A search of crystals of space group P4_2/mmc that contain oxygen for a given shear modulus

Out of 11 crystals of space group P4_2/mmc that contain oxygen, I looked for one with a shear modulus of 75.1 GPa, within 1.0 GPa. Each candidate was calculated in turn using MACE-MPA-0 in MACE.

Values of the formation energy from earlier calculations are available for all the candidates and are listed in the table.

| candidate | formation energy (eV/atom) |
|---|---|
| BaSrZrPbO6 | -2.5823 |
| BaSrHfSnO6 | -2.9319 |
| SrTiSnPbO6 | -2.3958 |
| BaSrTiRuO6 | -2.5757 |
| BaSrZrSnO6 | -2.8531 |
| KSrZrNbO6 | -2.9857 |
| BaSrHfPbO6 | -2.6574 |
| CuO | -0.7211 |
| LaNbAlPbO6 | -2.6711 |
| LaTiAlPbO6 | -2.9136 |
| BaSrHfTiO6 | -3.3758 |

The choice of candidates was guided by earlier results for crystals of space group P4_2/mmc that contain oxygen, in which a higher formation energy is mostly accompanied by a lower shear modulus.

1. The search started with BaSrHfTiO6, giving a shear modulus of 101.4 GPa.
2. As this is too high, a crystal with a higher formation energy was needed, and BaSrTiRuO6, at -2.5757 eV/atom, gives 76.0 GPa.

Since this is within the tolerance, the search ended here with the crystal that was being looked for, having needed two runs.